### The band gap of crystals that contain scandium: a screening study

Calculations with PW91 in VASP 6.6.1 are made one candidate at a time to find which of 14 crystals that contain scandium has a band gap of 2.65 eV, within 0.20 eV. For each candidate, the formation energy from previous calculations is given in the table below.

| candidate | formation energy (eV/atom) |
|---|---|
| LaLuYScO6 (R3) | -3.548 |
| ScN (rock salt) | -1.973 |
| Ca2ScNbO6 (P4/mmm) | -3.033 |
| ScAlO3 (R-3c) | -3.281 |
| LaScO3 (P3m1) | -3.438 |
| Sc2GaInO6 (R3) | -2.653 |
| Sc2AlGaO6 (P-6m2) | -3.069 |
| ScAlO3 (P4/mbm) | -3.145 |
| ScVSbP (P6_3mc) | -0.814 |
| ScNb2 (P6_3/mmc) | 0.265 |
| Sc2Al2InN5 (C2/m) | -1.126 |
| Cs2Sc2SO3 (R-3m) | -2.506 |
| ScGaF6 (R-3) | -3.321 |
| ScAgC2 (P4/nmm) | 0.132 |

In earlier results for crystals that contain scandium, the band gap is mostly smaller when the formation energy is higher. This relation is used to select the next candidate.

First, ScAlO3 (R-3c) is calculated. Its band gap is 3.91 eV. With the result too high, the search turns to a higher formation energy. Sc2GaInO6, with -2.653 eV/atom, gives 3.08 eV. Drawing a straight line through the two latest results gives a formation energy of roughly -2.328 eV/atom. Among the candidates left, Cs2Sc2SO3 (-2.506 eV/atom) is closest and gives 2.99 eV. The value lies above the target, so ScN, whose formation energy is higher at -1.973 eV/atom, is calculated next. It gives 0.00 eV. Outcome of the screening: no match. Expected range of formation energy, from the results and the search rule: -2.506 eV/atom to -1.973 eV/atom. Untried candidates in that range: none. Closest computed value: 2.99 eV, for Cs2Sc2SO3.